The aim is a crystal among 11 crystals that contain zirconium whose volume per atom is 11.7 Å³, within 0.3 Å³. The volume per atom is obtained with PW91 in SIESTA for one candidate after another. For each candidate, the mean atomic mass is known in advance:

| candidate | mean atomic mass (u) |
|---|---|
| SrZr2PbO6 (P4/mmm) | 57.33 |
| BaZr2SnO6 (Pmm2) | 53.45 |
| ZrRuN2 (P-6m2) | 55.08 |
| Sr3ZrSn2O9 (Cmmm) | 49.03 |
| ZrTiN2 (P-6m2) | 41.78 |
| ZrGe2 (Cmcm) | 78.83 |
| LiZr (P4/nmm) | 49.08 |
| Zr5TaC4 (P3m1) | 68.51 |
| Zr3Hf2TiN4 (Cm) | 73.45 |
| Zr2TiN3 (I4/mmm) | 45.39 |
| ZrAl2PbO6 (P4/mmm) | 44.84 |

The choice among crystals that contain zirconium is guided by earlier results. Within crystals that contain zirconium, a higher mean atomic mass mostly comes with a larger volume per atom. BaZr2SnO6 comes first and gives a volume per atom of 15.0 Å³. The result exceeds the target. ZrTiN2, whose mean atomic mass is lower at 41.78 u, follows and gives 11.0 Å³. The last two results, joined by a straight line, point to a mean atomic mass of about 43.82 u. ZrAl2PbO6, at 44.84 u, is the closest left and gives 10.5 Å³. Contrary to the rule, ZrAl2PbO6 leads away from the target. The mean atomic mass alone does not decide the outcome, and the search continues. Since the value is below the target, LiZr is chosen for its higher mean atomic mass of 49.08 u. Its result is 21.6 Å³. By a straight line through the two latest results, the target lies near a mean atomic mass of 45.30 u. The nearest remaining candidate is Zr2TiN3, with 45.39 u, which gives 11.5 Å³. This crystal meets the target of 11.7 Å³, so the search stops here.